Screening of crystals that contain tantalum for a target formation energy

The search covers 12 crystals that contain tantalum, with the aim of finding a formation energy of -0.675 eV/atom (tolerance 0.100 eV/atom). Candidates were calculated one after another with AM05 in SIESTA.

Known values of the mean atomic mass for the candidates are as follows.

| candidate | mean atomic mass (u) |
|---|---|
| Ta3WSi2 (C2) | 130 |
| NaLiTaNbO6 (R3) | 40 |
| TaGe2Pb (Pmm2) | 133 |
| TaC (rock salt) | 96 |
| TaInS2 (P-6m2) | 90 |
| Ba2TaAlO6 (P4/mmm) | 58 |
| TiTaCu6 (Pmm2) | 76 |
| Ta2NbWGe8 (Pmmm) | 102 |
| TaBiO4 (Cmmm) | 76 |
| HfTi2TaN4 (P2/m) | 64 |
| LiTaO3 (R3c) | 47 |
| TaPt2WTe8 (P2/m) | 148 |

Among crystals that contain tantalum, a higher mean atomic mass has mostly gone with a higher formation energy in earlier results, and the selection was made accordingly.

1. Starting with TaInS2, the formation energy comes out as -0.992 eV/atom.
2. The result is too low. The next candidate, TaC, has a higher mean atomic mass (96 u) and gives -0.710 eV/atom.

This crystal meets the criterion, and the search stops here.